# A search over strain along [100] under uniaxial stress for the wanted volume per atom of In2SiGeO7 (Cm)

Here is the question. At which strain along [100] under uniaxial stress does the volume per atom of In2SiGeO7 (Cm) reach 12.44 Å³, within 0.01 Å³? We answer it with PET-OMAD-S calculations in UPET. Nothing between the listed points is computed. The available settings are -3, -2, -1 and 0 %.

At 0 %, the first run gives 12.48 Å³. Right now we are too high. From physics, stretching a crystal usually gives it more volume. So the next run should use -1 %. That run gives 12.44 Å³. That result falls inside the tolerance. The search ends here, with two runs in total.